Among 8 crystals of three elements, the aim is to find one whose elastic constant C12 is 69.23 GPa, within 3.00 GPa. Each candidate is calculated in turn with optPBE-vdW using VASP. The candidates and their volume per atom, as found in earlier calculations, are as follows.

```
candidate,structure,volume per atom (Å³)
InNi2Au,P4/mmm,15.078
InAg2Au,P4/mmm,19.282
CdGeN2,R-3m,17.045
SiSbTe3,R-3,34.113
InCu2Au,P4/mmm,16.181
InAuPd2,P4/mmm,17.345
Sc2TeSe2,R3m,26.738
BaSiO3,cubic perovskite,11.237
```

Earlier results for crystals of three elements show that those with a larger volume per atom mostly have a lower elastic constant C12. This guides the choice of the next candidate. The calculation for BaSiO3, the first candidate, gives 141.08 GPa. Too high, so Sc2TeSe2 is tried next, with a larger volume per atom of 26.738 Å³. Its result is 20.80 GPa. By a linear estimate from the last two results, the target lies near a volume per atom of 20.497 Å³. The closest remaining candidate is InAg2Au (19.282 Å³), which gives 85.20 GPa. The search ended without a match. Judging by the results so far and the rule that guided the search, the wanted crystal should have a volume per atom between 19.282 Å³ and 26.738 Å³, but none of the untried candidates falls in that range. The closest result was that of InAg2Au, at 85.20 GPa.